Young's modulus across crystals of three elements: searching for a target value

To find which of 12 crystals of three elements has a Young's modulus of 81 GPa within 10 GPa, I calculated the Young's modulus for one candidate at a time with LDA in CP2K. For each candidate, the volume per atom is known from earlier work. The table lists them.

```
candidate  structure  volume per atom (Å³)
ZnHgS2        P6_3mc                21.538
In3BN4         P-43m                12.225
TiSiO4          Cmmm                 8.881
Pb3Se2S         Immm                26.186
Ga4SbAs3       P-43m                23.582
Al2PN          P-4m2                14.324
Al4AsP3         P3m1                20.566
Ge5Sn2C          R3m                21.384
Si2PbC3        I-4m2                12.056
BiIO          P4/nmm                23.771
InTlTe3          R3m                29.770
Sn2TeS          R-3m                26.578
```

Among crystals of three elements, a larger volume per atom has mostly gone together with a lower Young's modulus in earlier results, and we can use that to pick candidates.

The first candidate is TiSiO4, and its Young's modulus comes out at 386 GPa. Too high. A larger volume per atom should help, so Sn2TeS is next, with a volume per atom of 26.578 Å³, and it gives 85 GPa. So this crystal is the one, found after two runs.